We search for the biaxial strain in the (111) plane that brings the band gap of C (diamond) to 4.17 eV within 0.01 eV, using r2SCAN in Quantum ESPRESSO. Before these runs, PBE relaxes each crystal structure. We can run calculations only at -1.5, -0.75, 0, +0.75 and +1.5 %.

Starting at 0 %, the result is 4.24 eV. The value exceeds the target. A single run gives no direction, so we try +1.5 % next and get 4.15 eV. The target lies between the results at 0 % and +1.5 %, so the next run uses +0.75 %, between them. It gives 4.20 eV. The available settings do not include one that hits the target. Settings +0.75 % and +1.5 % are adjacent and their results enclose 4.17 eV, but both miss the tolerance. Setting +1.5 % gives the closer value, 4.15 eV. A straight line through the two results crosses the target at about +1.20 %.

The runs described above appear below in chronological order.

\begin{tabular}{lr}
\hline
strain (\%) & band gap (eV) \\
\hline
0 & 4.24 \\
1.5 & 4.15 \\
0.75 & 4.20 \\
\hline
\end{tabular}